Matching a wanted lattice parameter a among crystals of space group Im-3m that contain selenium

We have 8 crystals of space group Im-3m that contain selenium and want one with a lattice parameter a of 5.673 Å, give or take 0.060 Å. Each candidate gets its own PBE calculation in VASP.

The search can draw on the mean atomic mass, known for all candidates and listed below.

| candidate | mean atomic mass (u) |
|---|---|
| SiSe4 | 68.79 |
| SnSe4 | 86.92 |
| BeSe3 | 61.48 |
| Zn3Se | 68.78 |
| GaSe4 | 77.12 |
| ZnSe4 | 76.25 |
| Ge3Se5 | 76.59 |
| Sn4Se | 110.76 |

Earlier data on crystals of space group Im-3m that contain selenium suggest that the mean atomic mass and the lattice parameter a rise together: a higher mean atomic mass mostly comes with a larger lattice parameter a. The choice of candidates follows this.

First up is SnSe4, yielding 6.502 Å. Since the value lies above the target, we choose Zn3Se for its lower mean atomic mass, 68.78 u. Its result is 5.430 Å. A linear estimate places the target at a mean atomic mass of about 72.89 u. The candidate nearest to that is ZnSe4, at 76.25 u, and it gives 6.152 Å. On a straight line, the target sits at a mean atomic mass around 71.29 u. We pick SiSe4, whose mean atomic mass of 68.79 u comes closest, and obtain 6.132 Å. For a crystal that meets the target of 5.673 Å, the results and the search rule call for a mean atomic mass from 68.78 u to 68.79 u. That is where the search stops, because no untried candidate falls in the range. The closest value so far, 5.430 Å, belongs to Zn3Se.